The question is at which share of Cu replaced by Al the volume per atom of Cu (fcc) reaches 11.2 Å³, within 0.2 Å³. Calculations with PET-OMAD-S in UPET answer it. Runs could be performed at 0, 25, 50, 75 and 100 % and at no other settings.

At 50 %, the first run yields 13.0 Å³. With the value too high and only one run so far, a second run at 100 % is needed. It yields 16.2 Å³. A linear estimate from the last two runs puts the target near 22 %. The closest setting available is 25 %, which gives 12.0 Å³. By a linear estimate from the last two runs, the target lies at about 11 %. The nearest setting, 0 %, yields 11.3 Å³. This lies within the tolerance, and the search ends after four runs.